Calculations with PBEsol in VASP 6.6.1 were used to determine at which pressure the maximum zone-centre phonon frequency without LO shift of TaC (rock salt) came to 567.22 cm⁻¹, within 1.00 cm⁻¹. The calculations were restricted to the settings 0, 2, 4, 6 and 8 GPa, and no other values were accessible.

A first run was made at 0 GPa and gave 560.94 cm⁻¹. At the outermost setting the value was too low. This left the settings on one side only, and of these 4 GPa was taken next. It gave 573.45 cm⁻¹. Drawing a straight line through the last two results placed the target near 2.0 GPa. The closest setting available was 2 GPa, and it gave 567.27 cm⁻¹. The search was therefore finished, having reached 567.22 cm⁻¹ within the tolerance.

The table below collects every run from this section, in the order in which they were performed.

```
pressure (GPa)	max. phonon at Γ, no LO shift (cm⁻¹)
0	560.94
4	573.45
2	567.27
```